Finding the uniaxial strain along z at which Rh (fcc) reaches a set energy above the undeformed crystal

Goal: the uniaxial strain along z at which the energy above the undeformed crystal of Rh (fcc) reaches 7.7 meV/atom, within 0.8 meV/atom. Calculations use r2SCAN in the unnamed plane-wave code. The choice is limited to +0.5, +1, +1.5, +2, +2.5 and +3 %. Runs at other settings are not possible.

Run 1, at +0.5 %: 0.5 meV/atom. The value so far is too low. It is known that the energy rises as the crystal is deformed further. So the next setting is +2 %. It gives 7.3 meV/atom. Done. +2 %, with 7.3 meV/atom. Total: two runs.